This section searches for the share of Sb replaced by P that gives GaInSb2 (P3m1) a mean nearest-neighbour distance of 2.407 Å, within 0.010 Å, using PET-OMat-S+D3(BJ) in UPET 0.3.1. The workflow can run calculations only at 0, 16.7, 50, 83.3 and 100 %.

The first run, at 0 %, gives 2.708 Å.

With the first result too high and the first setting already at the edge of the range, there is only one direction left to search. Running 50 % next gives 2.492 Å.

Drawing a straight line through the last two results, we expect the target near 70 %. We run the closest available setting, 83.3 %, and get 2.436 Å.

That step helped but did not reach the target. A run further on, at 100 %, gives 2.410 Å.

That is close enough to 2.407 Å to fall within the tolerance, and the search stops after four runs.